For Al3Pt2 (P-3m1), we are looking for the pressure that gives a density of 10.05 g/cm³ within 0.04 g/cm³. Each run is a PET-OMat-S calculation in UPET. For now, the set of settings we can run is limited to 0, 4, 8, 12 and 16 GPa.

We started at 0 GPa and got 9.61 g/cm³. So far the result is too low. Since pressure raises the density, we moved to 4 GPa next, and that gave 9.85 g/cm³. A straight line through the last two runs reaches the target at about 7.3 GPa. The nearest setting we can use is 8 GPa, which gives 10.08 g/cm³. This meets the target of 10.05 g/cm³ within the tolerance, and the search is finished.